Task for YZrHf2 (Pmm2): tune the strain along [001] under uniaxial stress until the density hits 8.935 g/cm³, within 0.009 g/cm³. All runs use PET-MAD-S 1.6 in UPET 0.3.1. The only settings we can calculate are 0, +1.2, +2.4 and +3.6 %.

At 0 % the calculation returns 9.056 g/cm³.

The current value is too high. Because stretching a crystal usually lowers its density, the search continues with +2.4 % and gets 8.932 g/cm³. The value is close enough to 8.935 g/cm³, so the search closes after two runs.